Using MACE 0.3.16 with MACE-MPA-0, we calculate the transverse speed of sound of one candidate at a time until one of the 10 crystals of space group P4/mmm comes within 0.06 km/s of 2.92 km/s.

For each candidate, the mean nearest-neighbour distance is known from previous calculations. We list these values first.

```
candidate,mean nearest-neighbour distance (Å)
Ca2SnPBr3,2.93
TiTaAl2,2.81
AgAu,2.93
Ba2GeSnO6,2.16
NbAlCo2,2.53
CaNb2PbO6,2.19
Al2Co9Ge,2.51
ZnCdO2,2.29
SrCaTa2O6,2.18
Ca2TiSnO6,2.11
```

We can use what is known about crystals of space group P4/mmm. In earlier results, those with a larger mean nearest-neighbour distance mostly had a lower transverse speed of sound, and we choose the next candidate accordingly. Our first calculation is for CaNb2PbO6, with a result of 2.79 km/s. Since we are below the target, we move to a smaller mean nearest-neighbour distance. The candidate is Ba2GeSnO6 (2.16 Å), and it gives 3.60 km/s. Since we are above the target, we move to a larger mean nearest-neighbour distance. The candidate is SrCaTa2O6 (2.18 Å), and it gives 2.88 km/s. This crystal meets the target of 2.92 km/s within the tolerance, so it is the one we were looking for. The search took three runs.